Among 10 crystals that contain lead, the goal is a Fermi velocity of 9.988 ×10⁵ m/s, within 0.300 ×10⁵ m/s. Candidates are calculated individually with r2SCAN using the unnamed plane-wave code.

Earlier calculations give the mean nearest-neighbour distance for every candidate, listed below.

| candidate | structure | mean nearest-neighbour distance (Å) |
|---|---|---|
| ThPb | I4_1/amd | 3.31 |
| VPbO2 | R-3m | 2.15 |
| ZnPbSeS | P4/mmm | 2.78 |
| SnPb | I-4m2 | 3.14 |
| CuPbS2 | P4/mmm | 2.67 |
| LiPd2Pb | Heusler | 2.79 |
| ZnPb3 | I4/mmm | 3.39 |
| HgSnPb2 | Cm | 3.19 |
| CuPbSe2 | P4/mmm | 2.79 |
| Fe2CoPb | F-43m | 2.64 |

For crystals that contain lead, earlier results show that those with a larger mean nearest-neighbour distance mostly have a higher Fermi velocity. That helps decide which candidate to try next.

1. The first candidate, CuPbS2, gives 5.037 ×10⁵ m/s.
2. Too low, so the next choice is HgSnPb2, whose mean nearest-neighbour distance is larger at 3.19 Å. The result is 10.254 ×10⁵ m/s.

So this is the one, and the search ends after two runs.